We want the pressure at which the band gap of Sr2NbBiO6 (Pmm2) comes to 0.856 eV, give or take 0.100 eV. Calculations with PBEsol in GPAW 26.7.0 should tell us. The choice is restricted to the settings we can actually run, which are 0, 4, 8 and 12 GPa.

First up is 0 GPa, giving 1.323 eV. Too high at the very first setting, which was already at the edge of the range. So the search can only continue on one side, and 4 GPa is the next stop. It returns 1.075 eV. A straight line through the last two runs reaches the target at about 7.5 GPa. The nearest available setting is 8 GPa, which gives 0.566 eV. The search ends without a match. 4 GPa and 8 GPa are neighbouring settings whose results bracket 0.856 eV, yet both miss the tolerance. Best available: 4 GPa, with 1.075 eV. Interpolating linearly between them gives about 5.7 GPa.